The question is at which biaxial strain in the (0001) plane the mean nearest-neighbour distance of La2PN (R-3m) reaches 2.7450 Å, within 0.0030 Å, and PBE calculations in VASP are used to find it. Keep in mind that the available settings are limited to -4.5, -3, -1.5 and 0 %.

At 0 %, the first result is 2.7830 Å. At this point the result is too high. We know that stretching a crystal usually moves its atoms apart, so the search moves to -1.5 %, and that run gives 2.7644 Å.

A straight line through the last two runs reaches the target at about -3.1 %. The nearest available setting is -3 %, which gives 2.7463 Å. That is within the tolerance of the target, so the search stops here.